Using SIESTA 5.4.2 at the revPBE+D3(BJ) level, we calculate the minimum direct gap of 12 crystals that contain cadmium one at a time until a value of 1.39 eV, within 0.08 eV, is found. The mean nearest-neighbour distance of each candidate, known from earlier calculations, is listed below.

```
candidate     structure  mean nearest-neighbour distance (Å)
Al2CdS4          spinel                                 2.43
CdS         zinc blende                                 2.54
CdSe        zinc blende                                 2.66
CdTe        zinc blende                                 2.82
CdTe           wurtzite                                 2.82
Mg3CdS4           P-43m                                 2.45
ZnCd2Te2Se         P3m1                                 2.62
Cd3Se2S           I-4m2                                 2.60
Mg3CdSe4          P-43m                                 2.57
MgCd2Te2Se         P3m1                                 2.68
CdS            wurtzite                                 2.53
CdSe           wurtzite                                 2.65
```

Among crystals that contain cadmium, previous calculations show that a larger mean nearest-neighbour distance generally accompanies a smaller minimum direct gap. The selection is informed by this correlation.

1. The first candidate, ZnCd2Te2Se, gives a minimum direct gap of 0.70 eV.
2. Since the result lies below the target, the next candidate should have a smaller mean nearest-neighbour distance. The choice is CdS (zinc blende) (2.54 Å), giving 1.43 eV.

This crystal therefore meets the criterion of 1.39 eV, and the search concludes after two runs.